We searched 10 crystals of the CdI2 type for a net spin moment per atom of 1.68 μB within 0.05 μB, calculating one candidate at a time with PBE in GPAW 26.7.0. Earlier calculations give the mean nearest-neighbour distance of each candidate:

```
candidate,mean nearest-neighbour distance (Å)
FeCo2,2.49
Co2Pd,2.50
VTe2,2.71
MnFe2,2.43
Co2Rh,2.51
Co2Ag,2.49
CoCu2,2.52
Co2Ru,2.51
CoRu2,2.60
Ni2Pt,2.52
```

The choice is guided by earlier results for crystals of the CdI2 type: where the mean nearest-neighbour distance is larger, the net spin moment per atom is mostly smaller. The first candidate is CoCu2, with a net spin moment per atom of 0.51 μB. Since the value is too low, we pick MnFe2 with its smaller mean nearest-neighbour distance (2.43 Å) and obtain 1.71 μB. This lies close enough to the target of 1.68 μB, which makes this crystal the answer.